Which of 15 crystals that contain oxygen has a density of 8.0 g/cm³, within 0.2 g/cm³? To find out, we run rev-vdW-DF2 calculations in VASP 6.6.1, one candidate per run. The table gives the mean atomic mass for all the candidates, known beforehand.

\begin{tabular}{lrr}
\hline
candidate & structure & mean atomic mass (u) \\
\hline
IrSO & P3m1 & 80.1 \\
GeSn3O4 & P2\_1 & 61.6 \\
CsGaO2 & P4/mmm & 58.7 \\
ScAlSb2O6 & Pmm2 & 41.1 \\
GeSnO4 & P-3m1 & 42.6 \\
NiSO & R3m & 35.6 \\
Co2OF2 & C2/m & 34.4 \\
TiBrO & Pmmn & 47.9 \\
BaO & rock salt & 76.7 \\
CrClO & P2/c & 34.5 \\
Ca2SO & P-4m2 & 32.1 \\
ZnGeO2 & Cm & 42.5 \\
MgGeO3 & P4mm & 29.0 \\
ZnSnO2 & Pmma & 54.0 \\
SnPb5O8 & P-1 & 91.6 \\
\hline
\end{tabular}

Here is what guides the choice: among crystals that contain oxygen, a higher mean atomic mass mostly goes with a higher density, going by earlier results.

First up is IrSO, at 9.2 g/cm³.

The result exceeds the target, and the search turns to a lower mean atomic mass. The choice is GeSn3O4, at 61.6 u, which yields 5.6 g/cm³.

From a straight line through the last two results, we'd want a mean atomic mass around 73.9 u. That points to BaO (76.7 u), with a result of 6.0 g/cm³.

So this is where the search ends up after three runs. From the results so far and the rule we used to steer it, the crystal we want should have a mean atomic mass between 76.7 u and 80.1 u, with 8.0 g/cm³ as the goal. None of the candidates we haven't tried yet falls inside that range. The closest result was for IrSO, at 9.2 g/cm³.